The target was a lattice parameter a of 5.246 Å for SnSiO4 (P2_1/c), with a tolerance of 0.002 Å, and the setting to find was the pressure. All runs used rigid-ion Morse in LAMMPS. I was limited to runs at 0, 2.5, 5 and 7.5 GPa, so no intermediate settings were tried.

The first run, at 0 GPa, gave 5.294 Å. With the result too high, I used the fact that pressure usually shortens the lattice parameters to pick the side of the next step. 5 GPa gave 5.262 Å. The last two runs, joined by a straight line, pointed to about 7.5 GPa. The closest setting I could use was 7.5 GPa, and it gave 5.246 Å. With that run inside the tolerance, the search was complete after three runs.